Density of W (bcc) as a function of biaxial strain in the (110) plane

For W (bcc), we look for the biaxial strain in the (110) plane that brings the density to 18.898 g/cm³, to within 0.010 g/cm³, using SevenNet-l3i5 calculations in SevenNet. For this, the options are -1.5, -1, -0.5 and 0 %, with nothing outside that list.

We start at 0 %, which gives 18.826 g/cm³.

The value so far is too low. Since stretching a crystal usually lowers its density, the next run uses −1 %, which gives 18.978 g/cm³.

By a linear estimate from the last two points, the target sits at about −0.47 %. The run at −0.5 %, the closest available, gives 18.901 g/cm³.

After three runs, the target is met at −0.5 %, where the result is 18.901 g/cm³.